Which of 11 crystals that contain bromine has a minimum direct gap of 4.45 eV, to within 0.10 eV? We calculate the minimum direct gap with PBEsol in GPAW, one candidate at a time.

Below is the formation energy of each candidate, taken from earlier calculations.

```
candidate	structure	formation energy (eV/atom)
NaMgHBr2	Pmmm	-1.1499
InAgBr2	R3m	-0.4612
Na5Br2Cl3	C2/m	-1.7826
Cs2Ge2Br3Cl3	P-4m2	-1.3399
K2AgBr3	P-3m1	-1.3440
Cs3I2Br	Cmmm	-1.7754
Sr2AsBr	R-3m	-1.6445
TlPbBr3	I4/mcm	-0.9305
Cs2CdSnBr2Cl4	I4/mmm	-1.4753
Cu5Br2Cl3	Immm	-0.2368
Cs2SnPbBr6	P4/m	-1.3945
```

For crystals that contain bromine, earlier results suggest that formation energy and minimum direct gap mostly move in opposite directions. A candidate with a higher formation energy is therefore likely to have a smaller minimum direct gap, and we choose accordingly.

Starting with K2AgBr3, we obtain 2.40 eV. The result is below the target. We therefore try Na5Br2Cl3, with a lower formation energy of -1.7826 eV/atom, and obtain 4.50 eV. This is the crystal we were looking for, and the search ends here after two runs.